### Band gap among films with (010) faces that contain nitrogen

Among 13 films with (010) faces that contain nitrogen, one with a band gap of 4.509 eV, within 0.200 eV, was sought. Candidates were calculated one after another with PBEsol, using GPAW 26.7.0.

The following table lists the mean nearest-neighbour distance of every candidate, as obtained in earlier calculations.

```
candidate      crystal structure    film  mean nearest-neighbour distance (Å)
HfTaCrN3(010)               Imm2   6.5 Å                                2.092
TiSiN2O(010)                  Cc   8.7 Å                                1.701
RbC2N3(010)                 Pbcm   9.8 Å                                1.484
KCSN(010)                   Pbcm   9.9 Å                                1.703
Ti3MoN2(010)                Imm2   8.3 Å                                2.010
Ti2CN(010)                  Cmmm  17.0 Å                                2.085
ZnGeN2(010)               Pna2_1   6.4 Å                                1.854
Ca2AuN(010)                 Cmcm   9.7 Å                                2.488
TiAl2N3(010)                Pmmn   6.1 Å                                2.010
YIn2N3(010)                 Immm   9.6 Å                                2.309
NaNO2(010)                  Imm2  13.6 Å                                1.545
ZrSiN2F2(010)               Fdd2   4.9 Å                                1.745
InAlN2(010)               Pna2_1  16.6 Å                                1.936
```

In earlier results for films with (010) faces that contain nitrogen, those with a larger mean nearest-neighbour distance tended to have a smaller band gap. Candidates were chosen with this in mind.

First, Ti2CN(010) was taken, giving a band gap of 0.000 eV. A candidate with a smaller mean nearest-neighbour distance was needed because the result was too low. NaNO2(010), with 1.545 Å, gave 1.936 eV. The value lay below the target, so RbC2N3(010), with a smaller mean nearest-neighbour distance (1.484 Å), followed. It gave 4.420 eV. This was the crystal sought, and the search ended after three runs.